What we want is the strain along [001] under uniaxial stress at which ZnTe (zinc blende) has a uniaxial stress of 0.293 GPa, give or take 0.060 GPa. To find it, we run PBE calculations in VASP. The runs available to us cover -1.6, -0.8, +0.8 and +1.6 %, and nothing in between.

We start at -1.6 % and get -0.611 GPa. So far the result is too low. We know that more stretching needs more tensile stress. That points us to +0.8 %, which comes out at 0.333 GPa.

Here the result is inside the tolerance, and the search is done after two runs. To get exactly 0.293 GPa, interpolation between the runs suggests about +0.698 %.